Our task is to locate the strain along [100] under uniaxial stress that brings the volume per atom of Mn2TeS (Cm) to 21.45 Å³, within 0.01 Å³, by means of PBEsol calculations in VASP. Only the settings -0.75, 0, +0.75 and +1.5 % may be used for runs. Intermediate values are not accessible.

Starting at -0.75 %, we obtain 21.40 Å³. We know from physics that stretching a crystal usually gives it more volume. With the present value too low, the appropriate next setting is +0.75 %, and the calculation there gives 21.52 Å³. From a linear estimate based on the last two runs, the target should be reached at about -0.12 %. The run at 0 %, the nearest possible setting, gives 21.45 Å³. This value is close enough to 21.45 Å³, and the search is complete after three runs.